Finding a crystal with a given Debye temperature among crystals that contain aluminium

The aim is to find, among 11 crystals that contain aluminium, one with a Debye temperature of 200.81 K, within a tolerance of 20.00 K. The calculations use PET-MAD-S 1.6 in UPET 0.3.1 and are done one candidate at a time.

For each candidate, the mean nearest-neighbour distance from earlier calculations is as follows.

\begin{tabular}{lrr}
\hline
candidate & structure & mean nearest-neighbour distance (Å) \\
\hline
Zn4AlGaAg2Se8 & Amm2 & 2.4472 \\
Ti3V3Al2C4 & P-3m1 & 2.1703 \\
TiAl4Cu & Cmme & 2.5567 \\
YAlGa2N4 & R3m & 2.1486 \\
AlGa4Bi5 & I-4 & 2.7530 \\
YAlIn2N4 & I-42m & 2.0214 \\
AlGa3P2N2 & P3m1 & 2.0816 \\
Al4RuOs & P2\_1/c & 2.5746 \\
Y2Sc3Al2InN8 & Pm & 2.2248 \\
AlN & wurtzite & 1.8881 \\
ScAlGa2S6 & R3 & 2.4033 \\
\hline
\end{tabular}

For crystals that contain aluminium, earlier results suggest that a larger mean nearest-neighbour distance usually comes with a lower Debye temperature, and the search follows this. The first candidate is TiAl4Cu, whose Debye temperature comes out at 331.77 K. The result lies above the target, so the search moves to a larger mean nearest-neighbour distance. AlGa4Bi5, at 2.7530 Å, gives 191.77 K. The search therefore ends with this crystal.